**Screening crystals that contain ruthenium by volume per atom**

Candidates from a set of 9 crystals that contain ruthenium are calculated one at a time with PBE in CP2K, until one shows a volume per atom of 14.055 Å³ within 0.300 Å³. The table collects the mean atomic mass of the candidates, which we know before starting.

```
candidate            mean atomic mass (u)
SrPtRu (Imma)                         128
Al4CoRu (R-3m)                         45
AlRuBi2O6 (R3)                         64
Ca2TiRuO6 (I4/m)                       33
RuSn2 (rutile)                        113
Sr2TiRuO6 (I4/m)                       42
Ir3Ru2Si10 (I4/mmm)                    71
Ba2RuSnO6 (P4/mmm)                     59
NiPtRu2 (P4/mmm)                      114
```

Among crystals that contain ruthenium, a higher mean atomic mass mostly goes with a larger volume per atom in earlier results. We use this trend to choose the next candidate.

Starting with Ca2TiRuO6, we find a volume per atom of 11.681 Å³.

Since the result is too low, the next candidate has a higher mean atomic mass. For Al4CoRu (45 u), we obtain 15.952 Å³.

A linear estimate from the last two points suggests a mean atomic mass near 40 u. The closest remaining candidate is Sr2TiRuO6, at 42 u, giving 12.370 Å³.

Search terminated without result. From the results so far and the search rule, the sought crystal should have a mean atomic mass between 42 u and 45 u. None of the untried candidates falls in this interval. Closest value obtained: 12.370 Å³, for Sr2TiRuO6.